Biaxial strain in the (0001) plane needed for a chosen maximum zone-centre phonon frequency without LO shift in ZrSe2 (CdI2 type)

Question: at which biaxial strain in the (0001) plane does the maximum zone-centre phonon frequency without LO shift of ZrSe2 (CdI2 type) reach 243 cm⁻¹, within 1 cm⁻¹? We answer this with PBE+D3(BJ) calculations in GPAW. Only the settings 0, +1, +2 and +3 % are available for runs.

At 0 %, the first calculation gives 249 cm⁻¹. Run one sat at the edge of the available settings. The value it gave was too high. So the search can only move one way from here. Next up is +2 %, which gives 237 cm⁻¹.

The last two runs suggest, by a straight line, a setting of about +1.0 %. The closest we can use is +1 %. It gives 243 cm⁻¹. This matches 243 cm⁻¹ within the tolerance. No further runs are needed.